# Which of the crystals that contain niobium has the wanted shear modulus

The search covers 13 crystals that contain niobium and seeks a shear modulus of 175.31 GPa, within 5.00 GPa. Each step is one PET-OMat-S calculation in UPET. Each candidate's formation energy, as found in earlier calculations, is given in the table.

```
candidate            formation energy (eV/atom)
TaNb7N8 (P-6m2)                          −1.079
TaNbSb2 (Cm)                             −0.032
ZrNb4VN6 (P3m1)                          −1.074
TaNbS8 (P422)                            −0.550
TaNbN2 (Fdd2)                            −1.177
Ta2NbC3 (Cmmm)                           −0.603
Nb3Ni3Si2GeSn (Pm)                       −0.344
TaNbMoP3 (P3m1)                          −0.845
Ti3NbSi8 (Cm)                            −0.525
ZrTi3Nb2N6 (P4/mmm)                      −1.475
Nb3Co2NiSi3 (P3m1)                       −0.314
Nb2VSi6 (C222)                           −0.499
TiNbAl10 (P312)                          −0.205
```

Earlier results for crystals that contain niobium show that those with a higher formation energy mostly have a lower shear modulus. This guides the choice.

1. The first candidate is TaNbMoP3. Its shear modulus comes out as 124.32 GPa.
2. Since the value is too low, the next candidate has a lower formation energy: TaNbN2, with −1.177 eV/atom. Result: 220.30 GPa.
3. A straight line through the last two results puts the target at a formation energy of about −1.021 eV/atom. Of those left, ZrNb4VN6 (−1.074 eV/atom) is nearest and gives 89.04 GPa.
4. By a straight line through the last two points, the target lies near a formation energy of −1.142 eV/atom. TaNb7N8, with −1.079 eV/atom, comes closest and gives 176.67 GPa.

This is the crystal sought, and the search stops here after four runs.